The task is to find, among 9 crystals of space group Imm2, a crystal with a bulk modulus of 189.02 GPa, to within 6.00 GPa. Each candidate is calculated separately with SevenNet-0 in SevenNet. Known values of the mean nearest-neighbour distance from earlier calculations are given for all candidates in the table below.

| candidate | mean nearest-neighbour distance (Å) |
|---|---|
| Al5Sb2As3 | 2.5090 |
| GaInCu2O4 | 1.9151 |
| Cd2PbTe2Se | 2.8378 |
| YSc2In2N5 | 2.3054 |
| Sr2Ca2Bi2O | 2.8321 |
| GaIn4Sb4As | 2.7450 |
| Hf2SiC | 2.2429 |
| ScTa2FeO8 | 1.9939 |
| TiRuGe2O8 | 1.9175 |

Earlier results for crystals of space group Imm2 show that those with a larger mean nearest-neighbour distance mostly have a lower bulk modulus. This guides the choice of the next candidate.

The search begins with Hf2SiC, which gives 148.61 GPa.

The value is too low. ScTa2FeO8, with a smaller mean nearest-neighbour distance of 1.9939 Å, comes next and gives 185.53 GPa.

This crystal is the one that was looked for, and the search ends.